Target: a mean nearest-neighbour distance of 2.2163 Å, within 0.0300 Å. Candidates: 9 crystals of three elements. Each is calculated in turn with HSE12s, using the unnamed code. The table lists the known mean atomic mass of each candidate.

```
candidate  structure  mean atomic mass (u)
Si4GeC3        P-43m                 27.63
ScAl3C3     P6_3/mmc                 23.13
ScGa3C3     P6_3/mmc                 41.45
SrRuO3        I4/mcm                 47.34
ScIn3C3     P6_3/mmc                 60.78
AlInPt6       P4/mmm                164.04
SrPbO3        I4/mcm                 68.56
AlInIr6       P4/mmm                161.89
AlInAu6       P4/mmm                165.45
```

Since earlier results for crystals of three elements mostly pair a higher mean atomic mass with a larger mean nearest-neighbour distance, the search is guided by the mean atomic mass.

1. For AlInPt6, the first candidate, the mean nearest-neighbour distance is 2.7324 Å.
2. Since the value is too high, the next candidate has a lower mean atomic mass: SrPbO3, with 68.56 u. Result: 2.2198 Å.

This matches the target of 2.2163 Å, so this crystal is the one sought. The search ends after two runs.